Which of 16 films that contain indium has an electron affinity of 4.51 eV, within 0.07 eV? To find out, I calculated the electron affinity of the candidates one at a time with PBEsol in Quantum ESPRESSO.

The table below lists the band gap of each candidate, as known from earlier calculations.

```
candidate,crystal structure,film,band gap (eV)
VInC2(10-10),P6_3mc,5.9 Å,0.2
In2AsN(11-20),R3m,7.7 Å,0.3
InCuSe2(11-20),R3m,6.1 Å,0.2
GaInCu2O4(11-20),P-3m1,6.3 Å,0.5
AlIn2Sb2P(010),Cm,8.8 Å,1.0
Al2GaInSb2P2(010),Cm,4.1 Å,1.6
InAs(110),–,"13 Å, As at the surface",0.5
AlIn4Sb3As2(010),Cm,6.7 Å,0.2
GaIn2As3(010),Imm2,12.6 Å,0.5
GaIn3N4(010),Cm,3.4 Å,1.2
Ga5InN6(10-10),P31m,9.7 Å,1.5
AlGaIn3As5(11-20),R3m,8.4 Å,1.1
KMg3In2Bi3(100),–,"7 Å, In at the surface",0.2
ScInO3(11-20),P3m1,10.1 Å,1.8
YSc2InN4(100),I-4m2,9.3 Å,1.0
Al2In2As3P(010),Cm,8.2 Å,1.1
```

Earlier results for films that contain indium show that those with a larger band gap mostly have a smaller electron affinity. I used this to guide the choice of candidates.

The search began with GaIn3N4(010), which gave 4.22 eV. The result being too low, the next candidate was AlIn2Sb2P(010), which has a smaller band gap (1.0 eV). It gave 4.00 eV. Against the rule of thumb, AlIn2Sb2P(010) took the value away from the target, which shows that the band gap is not all that counts. The search continued from there. To bring the value up, the next crystal needed a smaller band gap. I took GaInCu2O4(11-20), with 0.5 eV, and the result was 4.34 eV. As the value was too low, I moved to In2AsN(11-20), whose band gap of 0.3 eV is smaller. It gave 4.50 eV. This crystal is therefore the one sought, found after four runs.